For La2MgSiO6 (R-3), the aim is an effective electron mass of 0.558 mₑ, within 0.010 mₑ. The question is what biaxial strain in the (0001) plane gets there, and HSE06 calculations in VASP 6.6.1 answer it. Here the choice is restricted: a run can be set up at -3.6, -2.4, -1.2 and 0 %, but nowhere else.

The search opens at 0 %, with a result of 0.703 mₑ.
With the first run at a limit of the range and its value too high, the remaining candidates all lie on one side. Trying -1.2 % next gives 0.621 mₑ.
A linear estimate puts the target at about -2.1 %. With -2.4 % as the closest available setting, the calculation returns 0.556 mₑ.
That meets the target within the tolerance, so no further runs are needed.